**Share of Sb replaced by P needed for the target density of GaSb (zinc blende)**

We look for the share of Sb replaced by P at which GaSb (zinc blende) has a density of 4.471 g/cm³, within 0.060 g/cm³. All runs use PBE in ABINIT 10.8.3. The available settings are limited to 0, 25, 50, 75 and 100 %.

Starting at 50 % gives 4.817 g/cm³. The value is too high, but a single run cannot tell which way to move. At 100 % we get 4.002 g/cm³. By a straight line through the last two points, the target lies near 71 %. At 75 %, the closest available, the result is 4.458 g/cm³. This is close enough to the target, and the search ends after three runs.